Task: find which of 12 crystals that contain selenium has a minimum direct gap of 1.6 eV within 0.1 eV, calculating the minimum direct gap with GLLB-SC in GPAW for one candidate at a time. The crystal structures were relaxed beforehand with PBE. Already available for all candidates is the mean atomic mass:

```
candidate	structure	mean atomic mass (u)
Zn5CdSe3S3	P3m1	64
Mg6ZnSnSe8	C2/m	60
GaTlTeSe	C2	120
Pb6Te3Se2S	C2	151
ZnCdSeS	Pmm2	72
MgZnSeS	Pmm2	50
AlCo4CuSe8	F-43m	68
MgCd2Se2S	Imm2	73
Mg2Cd2TeSe3	Cm	80
Zn2TeSe	P-4m2	84
SiSe2	I-42d	62
Cd3SeS2	P3m1	80
```

The choice is guided by earlier results for crystals that contain selenium: a higher mean atomic mass mostly means a smaller minimum direct gap. The first candidate is ZnCdSeS, with a minimum direct gap of 1.9 eV. Above the target, so a higher mean atomic mass is needed: Mg2Cd2TeSe3, at 80 u, gives 2.2 eV. Mg2Cd2TeSe3 contradicts the rule of thumb, moving away from the target. The mean atomic mass is not all that counts, and the search goes on. To come down, the search turns to a higher mean atomic mass: Zn2TeSe (mean atomic mass 84 u) yields 1.6 eV. The result meets 1.6 eV within the tolerance, and this crystal is the one looked for.